At which biaxial strain in the (0001) plane does the effective hole mass of ScAgO2 (P6_3/mmc) come to 1.55 mₑ, within 0.02 mₑ? PBEsol calculations in FLEUR MaX-R8.1 were used to find out. Runs were restricted to -1, -0.5, 0, +0.5 and +1 %.

The search started at 0 %, which gave 1.50 mₑ. This was too low. With only one run, the direction was not yet known, so a second run was made at -0.5 %. It gave 1.42 mₑ. The last two runs, joined by a straight line, indicated about +0.31 %. At +0.5 %, the closest available, the result was 1.58 mₑ. Although 1.55 mₑ fell between the results for 0 % and +0.5 %, neither was within the tolerance, and these two settings were adjacent. The closest run was +0.5 %, which gave 1.58 mₑ. By linear interpolation, the target corresponded to about +0.31 %.